For CaMo2PbO8 (I-4), the share of O replaced by Cl is adjusted until the lattice parameter c comes to 11.83 Å, within 0.03 Å. The lattice parameter c is calculated with PBEsol in the unnamed plane-wave code. Runs are available only at 0, 3.12, 6.25 and 12.5 %.

The search starts at 12.5 %. The result is 12.21 Å. The starting setting was the most extreme one available. Its value exceeded the target. Settings on the far side do not exist, so the search moved the other way. With 3.12 %, the value is 11.77 Å. The results at 3.12 % and 12.5 % bracket the target. So 6.25 %, which lies between them, is next. It gives 11.85 Å. The search finished after three runs. The last result is within the tolerance. An exact value of 11.83 Å would lie at about 5.47 %, by interpolation between the runs.